The aim is to find the strain along [0001] under uniaxial stress that brings the uniaxial stress of ScInN2 (P-3m1) to -6.08 GPa, within a tolerance of 0.80 GPa. The calculations are carried out with PBE in Quantum ESPRESSO 7.5. The accessible settings are limited to -2.4, -1.2, +1.2 and +2.4 %, and the answer is therefore confined to these values.

Starting at +1.2 %, the calculation yielded 3.90 GPa. Given that more stretching needs more tensile stress, a value that is too high indicates on which side the next setting should lie. Accordingly, -1.2 % was chosen and gave -3.90 GPa.

The last two results, joined by a straight line, indicate roughly -1.9 %. At -2.4 %, the closest setting, the result was -7.82 GPa. The target of -6.08 GPa is bracketed by the results for -2.4 % and -1.2 %, which are neighbours among the available settings. Both miss the tolerance, so no setting is accepted. The result for -2.4 % is the closest, at -7.82 GPa. By linear interpolation the target would be reached at about -1.9 %.